Finding a crystal with a given minimum direct gap among crystals that contain indium

We have 11 crystals that contain indium. We want one with a minimum direct gap of 4.26 eV, give or take 0.20 eV. Each candidate is calculated separately with PBEsol in the unnamed plane-wave code.

The table below lists the volume per atom for each candidate. These values come from earlier calculations.

| candidate | structure | volume per atom (Å³) |
|---|---|---|
| In4AsP3 | R3m | 26.066 |
| GaIn2AsP2 | Cm | 24.360 |
| YIn3C3 | P6_3/mmc | 15.991 |
| ScAlIn2O6 | C2/m | 10.997 |
| GaIn3P4 | P3m1 | 24.052 |
| La2ScInO6 | C2/m | 13.507 |
| AlInAs2 | P3m1 | 25.418 |
| ScInB2O6 | R-3 | 10.206 |
| InPO4 | I4_1/amd | 11.074 |
| InP | zinc blende | 25.390 |
| In2O3 | R-3c | 12.751 |

Among crystals that contain indium, earlier results link the two properties. A larger volume per atom mostly comes with a smaller minimum direct gap. That guides the next choice.

We start with In2O3. The result is 1.17 eV.

We fell short. So we pick ScInB2O6, which has a smaller volume per atom of 10.206 Å³. The result is 4.38 eV.

That result falls inside the tolerance. The search ends here with this crystal, after two runs.